Finding the strain along [11-20] under uniaxial stress that gives W2SeS3 (P3m1) a chosen band gap

We look for the strain along [11-20] under uniaxial stress at which W2SeS3 (P3m1) has a band gap of 0.816 eV, within 0.002 eV, using PBE+D3(BJ) in the unnamed plane-wave code. Runs are possible only at the following settings: 0, +1, +2 and +3 %.

The search begins with a run at 0 %, which gives 0.828 eV.
Since the first run already used a setting at the edge of the range and gave too high a value, only one direction is left. The run with +1 % gives 0.815 eV.
This is within the tolerance, so the search ends here.
An interpolation between the runs puts the exact value of 0.816 eV at about +0.92 %.